Which of 11 crystals that contain oxygen has a density of 6.97 g/cm³, within 0.10 g/cm³, is determined by calculating the density of one candidate at a time with SevenNet-0+D3(BJ) in SevenNet. For each candidate, the mean atomic mass is known in advance. The values are as follows.

```
candidate     structure  mean atomic mass (u)
MgZrTiO5         Cmc2_1                  30.4
SrHfNb2O8            Cm                  48.3
VCr2AlO6             R3                  27.8
YSc3O6               R3                  32.0
Sr2HfSnO6          C2/m                  56.8
La2ScAlO6           R-3                  44.6
BaSr2MgSn2O8      P-3m1                  50.2
La2LuTaO7          Cmmm                  67.8
ZrHfSi2O8          C222                  37.8
KLaHf2O6           Pmm2                  63.1
Y2AlGaO6             R3                  37.1
```

Earlier results for crystals that contain oxygen show that those with a higher mean atomic mass mostly have a higher density. This guides the choice of candidates.

SrHfNb2O8 is calculated first. Its density is 5.81 g/cm³. With the value too low, the next choice is KLaHf2O6, whose mean atomic mass of 63.1 u is higher. The calculation gives 7.56 g/cm³. The last two results, taken on a straight line, reach the target at a mean atomic mass of approximately 58.1 u. The candidate closest to this value is Sr2HfSnO6 (56.8 u), for which the result is 6.94 g/cm³. The result agrees with the target of 6.97 g/cm³ within the tolerance, and this crystal is therefore the one that was sought.